The mean nearest-neighbour distance of Bi2Sb2Te3Se3 (Cm) depends on the pressure. We seek the setting that gives 2.923 Å, within 0.002 Å, using calculations with PBE+D3(BJ) in Quantum ESPRESSO. Calculations are available only at the following settings: 0, 1.5, 3 and 4.5 GPa.

Starting at 3 GPa, we obtain 2.891 Å. As the value found so far is too low and pressure usually brings the atoms closer together, the search continues with 0 GPa. The result at this setting is 2.922 Å. This value is close enough to 2.923 Å, and the search is complete after two runs.